Search among crystals of space group Cm for a specified mean nearest-neighbour distance

A mean nearest-neighbour distance of 2.62 Å, within 0.04 Å, was sought among 9 crystals of space group Cm by calculating one candidate at a time with r2SCAN+rVV10 in VASP. For all candidates, the mean atomic mass is known in advance, as listed below.

\begin{tabular}{lr}
\hline
candidate & mean atomic mass (u) \\
\hline
Al3GaB2N6 & 21 \\
Al2GaInAs2P2 & 56 \\
AlBPN & 21 \\
AlBAsN & 32 \\
GaInS2 & 62 \\
AlB2PN2 & 18 \\
ZrSn2Se3S3 & 74 \\
Mg4Te3S & 64 \\
AlBSbN & 43 \\
\hline
\end{tabular}

The selection was guided by earlier results for crystals of space group Cm, in which a higher mean atomic mass is mostly accompanied by a larger mean nearest-neighbour distance.

1. The first candidate is AlBSbN, whose mean nearest-neighbour distance was calculated as 1.86 Å.
2. A crystal with a higher mean atomic mass was needed after this low value, and ZrSn2Se3S3, at 74 u, was calculated, giving 2.60 Å.

The result matches the target of 2.62 Å, and the search among the crystals was ended.